Finding a target formation energy among crystals that contain lanthanum

This entry follows a search among 16 crystals that contain lanthanum for a formation energy of -0.90 eV/atom, to within 0.10 eV/atom. Each candidate was calculated in turn with PBEsol in GPAW. Below, each candidate is listed with its mean nearest-neighbour distance as found in earlier calculations.

| candidate | structure | mean nearest-neighbour distance (Å) |
|---|---|---|
| LaS | rock salt | 2.9044 |
| LaYRh2As2 | Imm2 | 2.6347 |
| LaAl2 | cubic Laves | 3.0159 |
| Ba2LaTaO6 | R-3 | 2.1787 |
| La5YO9 | P3m1 | 2.3773 |
| LaCdCuAu | F-43m | 3.0129 |
| LaSi2 | I4/mmm | 2.4745 |
| LaCoAsO | P4/nmm | 2.3335 |
| La2O3 | P-3m1 | 2.4211 |
| LaBi | CsCl type | 3.4479 |
| LaFe2RuO6 | R3 | 1.9908 |
| BaSrLaRuO6 | R3 | 2.1256 |
| Ba2LaTaO6 | C2/m | 2.1759 |
| KLaSi4 | Pmmm | 2.6603 |
| LaCeCd3Pb3 | P-4m2 | 3.2994 |
| KLaRu2O6 | Imm2 | 2.0634 |

Earlier data on crystals that contain lanthanum point the way here. Those with a larger mean nearest-neighbour distance mostly show a higher formation energy.

The first candidate is La2O3, whose formation energy comes out at -3.46 eV/atom. Since the value is too low, the next candidate should have a larger mean nearest-neighbour distance. That is LaBi, at 3.4479 Å, and it yields -0.86 eV/atom. That matches the target of -0.90 eV/atom, and the search ends with this crystal.